This section searches 10 crystals of two elements for one with a minimum direct gap of 2.536 eV, to within 0.100 eV. Candidates are calculated one at a time with PBE in CP2K. Before these calculations, the structures were relaxed with a different method, PBEsol.

The known values of the mean atomic mass for the candidates are collected in the following table.

| candidate | mean atomic mass (u) |
|---|---|
| SiGe3 (Cm) | 61.5 |
| WO3 (P2_1/c) | 58.0 |
| CaC2 (C2/c) | 21.4 |
| SnO2 (P6_222) | 50.2 |
| SiO2 (P3_121) | 20.0 |
| Na2S (P6_3/mmc) | 26.0 |
| Sc2O3 (P-3m1) | 27.6 |
| Si9Ge (Imm2) | 32.5 |
| ZnO (zinc blende) | 40.7 |
| GaAs (wurtzite) | 72.3 |

Among crystals of two elements, earlier results show that those with a higher mean atomic mass mostly have a smaller minimum direct gap. This trend guided the choice of candidates. The first calculation is made for GaAs and gives 0.423 eV. Since the result lies below the target, the next candidate should have a lower mean atomic mass. This is SnO2, with 50.2 u, and its calculation gives 1.954 eV. The last two results define a straight line that reaches the target at a mean atomic mass of about 41.8 u. Of the candidates not yet calculated, ZnO (40.7 u) is closest, and its result is 0.687 eV. The calculation for ZnO departs from the expected trend and moves away from the target. This indicates that other factors besides the mean atomic mass play a part. The search continues with the remaining candidates. With the result too low, CaC2 is chosen next for its lower mean atomic mass of 21.4 u. It gives 2.566 eV. The result agrees with the target of 2.536 eV within the tolerance, and the search among the crystals ends here.